To find out at which biaxial strain in the (0001) plane the density of WSeS (P-6m2) equals 8.571 g/cm³ within 0.010 g/cm³, a series of r2SCAN+D3(BJ) runs was made in VASP. We only have calculations at -1, -0.5, 0, +0.5 and +1 %, so those are the settings to choose from.

Starting at 0 %, we get 8.499 g/cm³.

The value so far is too low. Since stretching a crystal usually lowers its density, the next setting to try is −1 %, which gives 8.638 g/cm³.

The last two points, joined by a straight line, hit the target at about −0.52 %. At −0.5 %, the nearest setting on offer, the result is 8.568 g/cm³.

This hits the target. The setting is −0.5 %, with a value of 8.568 g/cm³, found in three runs.

For reference, this is the full set of runs, in the order in which we made them.

| strain (%) | density (g/cm³) |
|---|---|
| 0 | 8.499 |
| −1 | 8.638 |
| −0.5 | 8.568 |